So here's the problem: for PdGeO2 (R-3m), what biaxial strain in the (0001) plane gives a volume per atom of 12.40 Å³, to within 0.03 Å³? We'll work it out with PBEsol calculations in VASP. We can only run the calculation at a fixed set of settings, namely -2.4, -1.2, 0, +1.2 and +2.4 %.

So first we try 0 %. That gives 12.03 Å³. The value so far is too low. We know that stretching a crystal usually gives it more volume, so the next setting should lie on the side that corrects this. That points to +1.2 %, which gives 12.21 Å³.

A linear estimate from the last two points puts the target near +2.5 %. So we go to +2.4 %, the closest available setting, and get 12.39 Å³. That meets the target of 12.40 Å³ within the tolerance. The search took three runs in total.